Question: at which share of Ti replaced by Nb does the lattice parameter a of Ti4CN3 (Pm-3m) reach 4.226 Å, within 0.002 Å? Calculations with PBEsol in VASP answer it. The accessible settings are limited to 0, 6.25, 12.5 and 25 %.

First run: 25 %, giving 4.274 Å. With the first run at the edge of the range already too high, the remaining candidates all lie on one side. The next is 12.5 %, with 4.250 Å. Right direction, too short a step. Going further, to 6.25 %, gives 4.238 Å. The last step went the right way but not far enough. The next run, at 0 %, gives 4.226 Å. This matches the target of 4.226 Å within the tolerance, so the search ends after four runs.